Among 9 crystals of space group R3m, which reaches a minimum direct gap of 4.5 eV to within 0.2 eV? Calculations with VASP 6.6.1 at the HSE06 level, one crystal at a time, decide it. Prior to these runs, each structure was relaxed with rev-vdW-DF2. The mean atomic mass is already known for all candidates:

```
candidate   mean atomic mass (u)
GaTe                          99
BN                            12
GeBiSbSe4                    103
PbSb2Te2S2                   110
VPb3PO8                       64
CuBiNCl                       80
GeSe                          76
SiPbP2                        74
Sc2TeSe2                      75
```

Following earlier results for crystals of space group R3m, in which a higher mean atomic mass mostly came with a smaller minimum direct gap, the choice is made accordingly.

1. First up is GeBiSbSe4: 0.5 eV.
2. Below the target, hence VPb3PO8 next, whose mean atomic mass of 64 u is lower. Result: 4.5 eV.

This lies close enough to the target of 4.5 eV, which makes this crystal the answer.